The task is to find, among 9 crystals that contain aluminium, one with a volume per atom of 27.9 Å³, give or take 0.6 Å³. Each candidate is calculated in turn with LDA in VASP 6.6.1.

For every candidate, the mean atomic mass is already known:

<table>
<tr><th>candidate</th><th>mean atomic mass (u)</th></tr>
<tr><td>La2LuAlO6 (C2/m)</td><td>57.58</td></tr>
<tr><td>Al6Sb5As (P3m1)</td><td>70.47</td></tr>
<tr><td>YScAlInO6 (R3)</td><td>37.17</td></tr>
<tr><td>AlGa2Ag3O6 (C2/m)</td><td>48.84</td></tr>
<tr><td>AlBN2 (R3m)</td><td>16.45</td></tr>
<tr><td>AlGa3PN3 (P3m1)</td><td>38.64</td></tr>
<tr><td>LaAlPb (I4_1md)</td><td>124.36</td></tr>
<tr><td>CrAlMoC (P6_3mc)</td><td>46.73</td></tr>
<tr><td>AlGa4N5 (R3m)</td><td>37.59</td></tr>
</table>

Earlier results for crystals that contain aluminium show a pattern. Those with a higher mean atomic mass mostly have a larger volume per atom. That helps steer the search.

We start with AlBN2. The calculation gives 8.0 Å³.

The result is too low. The next pick is Al6Sb5As, with a higher mean atomic mass of 70.47 u. It returns 27.7 Å³.

That result is close enough to the target of 27.9 Å³. The search ends with this crystal.